Locating the pressure at which Al3In2P4N (R3m) attains a given volume per atom

For Al3In2P4N (R3m), the pressure is sought at which the volume per atom equals 19.58 Å³ to within 0.07 Å³. The calculations employ SevenNet-0 and were run in SevenNet. Only the settings 0, 2, 4 and 6 GPa are open to calculation in the present work.

The initial run was made at 0 GPa and produced 20.58 Å³. It is established that pressure lowers the volume per atom. Given that the value so far is too high, the next setting to examine is 4 GPa, and its result is 19.53 Å³. The result is within the tolerance, so no further runs are required. Between the runs, an interpolation places the exact value of 19.58 Å³ at about 3.81 GPa.